## Setting the lattice parameter a of Ni3Pt2Ru (C2/m): a search over share of Ni replaced by Cu

At which share of Ni replaced by Cu does the lattice parameter a of Ni3Pt2Ru (C2/m) reach 4.603 Å, within 0.001 Å? This is answered with PBEsol calculations in the unnamed plane-wave code. Runs are available only at 0, 5.56, 8.33 and 16.67 %.

First run, at 0 %: 4.596 Å. The first run used the setting at one end of the range, and its value came out too low. That leaves only the settings on one side, so 8.33 % is tried next. It gives 4.603 Å. This meets the target of 4.603 Å within tolerance, so no further runs are needed.